## Finding the biaxial strain in the (0001) plane that gives AlBiO3 (R3m) a chosen volume per atom

The question here is at which biaxial strain in the (0001) plane the volume per atom of AlBiO3 (R3m) reaches 11.239 Å³, within 0.030 Å³. I answered it with PBE calculations in GPAW. Results can be computed for -3, -2, -1 and 0 %, but not for any other setting.

The first calculation is at 0 %. The result is 11.637 Å³.

So far the result is too high. Since stretching a crystal usually gives it more volume, the next setting should be -2 %. The run with -2 % gives 11.233 Å³.

This value is close enough to 11.239 Å³. No further runs are needed.

Between the runs, an interpolation puts exactly 11.239 Å³ at about -1.97 %.